Calculations with Tersoff in LAMMPS were used to determine the biaxial strain in the (110) plane at which the strain normal to the plane of SiGe7 (P-43m) reaches 0.464 %, within 0.090 %. No settings other than -2, -1, +1 and +2 % were considered in the calculations.

The search is started at +2 %, where −0.907 % is obtained.

The next run used −1 %, which gave 0.464 %. This setting was chosen on the side indicated by physics, since a crystal that is stretched in a plane usually gets thinner across it and the preceding value was too low. The target 0.464 % is thereby reached within the tolerance, and no further runs were made.